At what pressure is the volume per atom of MoP (WC type) equal to 13.56 Å³, within 0.04 Å³? We settle this with LDA calculations in CP2K. Calculations can be done at 0, 4, 8 and 16 GPa and at no other settings.

A first run at 0 GPa comes out at 13.97 Å³. We are too high at the moment. Recall that pressure lowers the volume per atom. Following that, we try 8 GPa next, which gives 13.55 Å³. That meets the target: at 8 GPa, the value is 13.55 Å³, after two runs in total. Interpolated between the runs, the setting for exactly 13.56 Å³ comes out near 7.81 GPa.